### The density of crystals that contain oxygen: looking for a match

Here, 10 crystals that contain oxygen are candidates for a density of 3.7 g/cm³, with a tolerance of 0.2 g/cm³. Their densities are calculated singly with TPSS, run in VASP, until one fits.

The mean atomic mass is already known for each candidate and is listed in the following table.

| candidate | structure | mean atomic mass (u) |
|---|---|---|
| KNbO3 | P4mm | 36.00 |
| SnO2 | I4_1/amd | 50.24 |
| Si2BiSbO8 | I-4m2 | 42.91 |
| ScPb2BiO6 | Amm2 | 76.43 |
| Mg2TiO4 | spinel | 22.92 |
| HfTi3O8 | Immm | 37.51 |
| BaSrTa2O6 | P4/mmm | 68.28 |
| BaCaHf2O6 | Amm2 | 63.04 |
| Ba2TaBiO6 | Fm-3m | 76.06 |
| SnO2 | fluorite | 50.24 |

Earlier results for crystals that contain oxygen show that those with a higher mean atomic mass mostly also have a higher density, and this guides the choice among the candidates.

Calculated first, KNbO3 has a density of 4.4 g/cm³. Since the value is too high, the next candidate should have a lower mean atomic mass. Mg2TiO4, with 22.92 u, gives 3.6 g/cm³. Mg2TiO4 meets the target with 3.6 g/cm³, after two runs.